For Mg2C3 (Pnnm), the band gap is to be brought to 2.432 eV, within 0.006 eV, by choosing the pressure. Calculations with HSE06 in VASP at different settings settle the question. Calculations are available only at 0, 3, 6 and 12 GPa, so the answer has to be chosen from among these settings.

The search opens with a run at 0 GPa, which gives 2.447 eV. We started at one end of the available settings, and the value there is too high. Only the settings on the opposite side can help, so the next run uses 3 GPa and yields 2.429 eV. This is within the tolerance, so the search ends here after two runs. An interpolation between the runs puts exactly 2.432 eV at roughly 2.50 GPa.